Finding the biaxial strain in the (001) plane that gives V2WO6 (P4_2/mnm) a chosen density

At which biaxial strain in the (001) plane does the density of V2WO6 (P4_2/mnm) equal 6.722 g/cm³, within 0.010 g/cm³? Calculations with HSE06 in the unnamed code settle it. Settings are fixed in advance. They are -2.4, -1.6, -0.8 and 0 %, and runs are possible at these only.

The search starts at 0 %. The result is 6.655 g/cm³. The value so far is too low. It is known that stretching a crystal usually lowers its density. The next setting is therefore -0.8 %. It gives 6.722 g/cm³. This lies within the tolerance. The search took two runs.